**Finding the right formation energy among crystals that contain aluminium**

The task is to find, among 11 crystals that contain aluminium, one with a formation energy of -0.62 eV/atom, give or take 0.09 eV/atom. Candidates are calculated one by one with PBE in VASP.

Earlier calculations already give the volume per atom of each candidate, as the table below shows.

```
candidate            volume per atom (Å³)
TiAlIn4As5P (Cm)                     27.3
AlGa3Sb4 (Cm)                        30.1
AlGaS3 (R3c)                         18.1
YAlO3 (R3)                           12.3
Ho3Al2Fe6 (Im-3m)                    16.4
TmAlCo (Amm2)                        17.0
SrAl2SnO6 (R32)                      10.8
Zr2AlN (P6_3/mmc)                    16.5
AlGaB2N4 (Pm)                         8.6
Al4AsP3 (R3m)                        21.5
Al7Co2Cu3Ru2 (P4mm)                  13.0
```

The choice is guided by what earlier results show for crystals that contain aluminium: those with a larger volume per atom mostly also have a higher formation energy.

We start with YAlO3, which gives -3.17 eV/atom. Since the value is below the target, a crystal with a larger volume per atom comes next. TiAlIn4As5P, whose volume per atom is 27.3 Å³, yields -0.25 eV/atom. Since the value is above the target, a crystal with a smaller volume per atom comes next. Al4AsP3, whose volume per atom is 21.5 Å³, yields -0.59 eV/atom. This is the crystal being sought, so the search ends here.